The shear strain between [001] and [110] is adjusted until the band gap of ZnTe (zinc blende) lies within 0.01 eV of 1.62 eV. Each run uses r2SCAN as implemented in the unnamed plane-wave code. The available runs cover the settings 0, +1.5, +3 and +4.5 %. No other setting can be run.

Starting at +3 %, the calculation returns 1.68 eV. The result lies above the target. To find the direction, a second run follows at 0 %, giving 1.79 eV. Following a straight line through the two latest results, the target should lie near +4.6 %. The run is made at +4.5 % and yields 1.62 eV. With 1.62 eV at +4.5 %, the target is reached. This took three runs.